Matching a target volume per atom in Ga3InAs2N2 (Pm) through the biaxial strain in the (001) plane

At what biaxial strain in the (001) plane does Ga3InAs2N2 (Pm) get a volume per atom of 18.131 Å³, within 0.020 Å³? Calculations with WC in SIESTA answer that. Runs were only possible at 0, +0.75, +1.5 and +2.25 %, so the answer is limited to those points.

The first run, at +0.75 %, gives 17.958 Å³. Given that stretching a crystal usually gives it more volume and that the result is too low, +1.5 % is next. That run returned 18.119 Å³. That is within tolerance of the target, so the search stops here.